**A survey of crystals of space group I-4 for a chosen effective hole mass**

The task is to find, among 10 crystals of space group I-4, a crystal with an effective hole mass of 2.157 mₑ, give or take 0.070 mₑ. Calculations with r2SCAN+D3(BJ), carried out in the unnamed code, are made for one candidate after another. Before the search begins, it helps to recall the minimum direct gap of each candidate, which earlier calculations have already provided. These values are given in the following table.

\begin{tabular}{lr}
\hline
candidate & minimum direct gap (eV) \\
\hline
ZrHf2TiO8 & 4.054 \\
LiIn2AgSe4 & 1.322 \\
CuAu2PS4 & 0.814 \\
Sr2SiGeN4 & 4.186 \\
ScNbS4 & 2.332 \\
Sc2TaVO8 & 2.874 \\
Cd2SiGeN4 & 2.099 \\
CuAg2PS4 & 1.681 \\
LiIn2AgTe4 & 1.321 \\
LiIn2AgS4 & 1.780 \\
\hline
\end{tabular}

Earlier results for crystals of space group I-4 show that those with a larger minimum direct gap mostly have a larger effective hole mass as well. This trend guides the choice of which candidate to try next.

1. For the first candidate, CuAu2PS4, the effective hole mass is found to be 0.698 mₑ.
2. Because the last value is too low, the next candidate should have a larger minimum direct gap. Sc2TaVO8, at 2.874 eV, is chosen and yields 2.196 mₑ.

This crystal is therefore the one the search was looking for.